We seek the pressure at which SrSnO3 (Imma) has a band gap of 3.298 eV, to within 0.030 eV, and determine it with TASK calculations in VASP 6.6.1. Before these calculations were made, the structures were relaxed with HSE06, a different method. Calculations are available only at the following settings: 0, 2.5, 5, 7.5 and 10 GPa.

A first calculation at 10 GPa yields 3.973 eV. The first run used a setting at one end of the available range, and its value came out too high. Only the settings on one side of it therefore remain, and the next is 5 GPa, which gives 3.660 eV. A linear estimate from the last two runs places the target near −0.8 GPa. We take the nearest available setting, 0 GPa, and obtain 3.317 eV. That is within the tolerance, and the search stops here.

The table below lists every run described above, in the order in which it was made.

```
pressure (GPa)  band gap (eV)
10                      3.973
5                       3.660
0                       3.317
```